### Searching over the pressure for a wanted density of YPtSb (half-Heusler)

This search concerns YPtSb (half-Heusler). We want its density to come to 9.53 g/cm³, within 0.01 g/cm³, by choosing the pressure. Each setting is calculated with rSCAN in VASP. The calculations can be done only at 0, 0.5, 1, 1.5 and 2 GPa.

We start at 0 GPa. The result is 9.44 g/cm³. The result so far is too low. We know that pressure raises the density. So the next run uses 1 GPa. It gives 9.53 g/cm³. The tolerance is met. The search took two runs in total.